Target: a transverse speed of sound of 3.818 km/s, within 0.200 km/s, among 13 crystals that contain titanium. Candidates are calculated one at a time with PBEsol in VASP.

Candidates, with mean atomic mass as already known:

```
candidate	structure	mean atomic mass (u)
Li2TiAl	Heusler	22.18
TiNbMo2	Cmmm	83.17
TiSi5N8	F-43m	21.45
TiSiCN	P4/mmm	25.49
Sr2Ti2P2OF2	I4/mmm	42.99
TiS2	I-42d	37.33
Ti2SnPbO6	I4mm	51.76
TiSi3C4	Amm2	22.52
Hf2TiN3	I4/mmm	74.48
Ti2TaC2N	P-3m1	52.45
TiFe2Sn	Heusler	69.57
Ti2MoB6	R-3m	28.50
HfTi3N4	Pm-3m	47.26
```

Among crystals that contain titanium, a higher mean atomic mass mostly goes with a lower transverse speed of sound, according to earlier results. The search uses this.

Candidate 1, HfTi3N4: transverse speed of sound 4.913 km/s. A candidate with a higher mean atomic mass should bring the value down. The next one is TiFe2Sn, whose mean atomic mass is 69.57 u, and it gives 3.658 km/s. This is the crystal that was sought. The search ends.